Let's search 12 crystals of space group P-43m for one whose minimum direct gap comes to 2.434 eV, within 0.080 eV, calculating one candidate at a time with rSCAN in GPAW. We can write down the volume per atom for each candidate, since earlier calculations already give it:

```
candidate,volume per atom (Å³)
Zn4SeS3,20.183
NbCu3Se4,22.735
In4As3P,27.614
TaCu3S4,20.777
Ga3InN4,12.548
TaCu3Se4,22.826
NaLi7O4,8.950
Ga3AlN4,11.359
Al4As3P,22.255
Si3Ge5,21.744
TaCu3Te4,26.487
Ga4As3P,22.289
```

Here is what guides the choice: among crystals of space group P-43m, a larger volume per atom mostly goes with a smaller minimum direct gap, going by earlier results.

We start with In4As3P, whose minimum direct gap comes out as 0.292 eV.

Below the target. Next is Zn4SeS3, whose volume per atom is smaller at 20.183 Å³, giving 2.412 eV.

So this is the crystal we were looking for.